This search covers 10 nitrogen interstitials in crystals that contain carbon. It looks for a defect formation energy of 3.850 eV, within 0.300 eV. Each run is a PBEsol calculation in the unnamed plane-wave code for a single candidate.

Input data: the maximum shift of a host atom of each candidate, from earlier calculations.

| candidate | crystal structure | defect | max. shift of a host atom (Å) |
|---|---|---|---|
| Zr3HfCN3 | Amm2 | N interstitial, cell of 33 atoms | 0.210 |
| Zr2CN | Pmmm | N interstitial, +3% biaxial strain in the (100) plane, cell of 33 atoms | 0.582 |
| TiNbC | P3m1 | N interstitial, cell of 28 atoms | 0.185 |
| WMo2C3 | P-6m2 | N interstitial, cell of 25 atoms | 0.620 |
| NbVC2 | R-3m | N interstitial, cell of 29 atoms | 1.519 |
| Nb4CN2 | I-4m2 | N interstitial, cell of 36 atoms | 0.040 |
| HC2N3 | Cmc2_1 | N interstitial, cell of 49 atoms | 0.807 |
| Ti7TaC4 | R3m | N interstitial, cell of 25 atoms | 0.074 |
| Ta4Nb4CN3 | P3m1 | N interstitial, cell of 49 atoms | 0.136 |
| Ta2NbC3 | P-3m1 | N interstitial, cell of 25 atoms | 0.198 |

For nitrogen interstitials in crystals that contain carbon, earlier results link the maximum shift of a host atom to the defect formation energy. A larger maximum shift of a host atom mostly means a higher defect formation energy. Candidates are chosen accordingly. First, the N interstitial in Ti7TaC4 is tried. Its defect formation energy is -4.259 eV. The result falls short. The search moves to a larger maximum shift of a host atom. The candidate is the N interstitial in HC2N3, at 0.807 Å. The result is 6.895 eV. A straight line through the last two results puts the target at a maximum shift of a host atom of about 0.607 Å. Among those left, the N interstitial in WMo2C3 comes nearest, at 0.620 Å. It gives 3.783 eV. The tolerance is met. This crystal is the result of the search.